For Ni2CuSn (Ama2), the biaxial strain in the (001) plane giving a mean nearest-neighbour distance of 2.5286 Å, with a tolerance of 0.0009 Å, was searched for. The calculations were carried out at the PBEsol level using VASP 6.6.1. Only the settings -0.5, 0, +0.5 and +1 % can be used for the runs.

The first run, at +1 %, gave 2.5223 Å.
A value below the target was obtained in the first run, which used a setting at one end of the range. The search is therefore continued on the one remaining side, with 0 %. The result is 2.5311 Å.
According to a straight line through the last two runs, the target lies at about +0.28 %. The closest setting available, +0.5 %, gave 2.5265 Å.
Between 0 % and +0.5 %, which are neighbours among the available settings, the target of 2.5286 Å is passed, but neither of their results falls within the tolerance. The result closest to the target is that of +0.5 %, with 2.5265 Å. By a straight line between the two results, the target would be reached at about +0.27 %.